The question is at which strain along [001] under uniaxial stress the Fermi velocity of ScS (rock salt) reaches 7.43 ×10⁵ m/s, within 0.01 ×10⁵ m/s. I answered it with LDA calculations in GPAW. The crystal structures had been relaxed with PBEsol before these calculations. We can only run the calculations at 0, +0.8, +1.6 and +2.4 %.

The first run, at +0.8 %, gives 7.33 ×10⁵ m/s.

The value lies below the target. To learn which way to go, a second run was made at 0 %, giving 7.42 ×10⁵ m/s. This meets the target of 7.43 ×10⁵ m/s within the tolerance, and the search stops after two runs.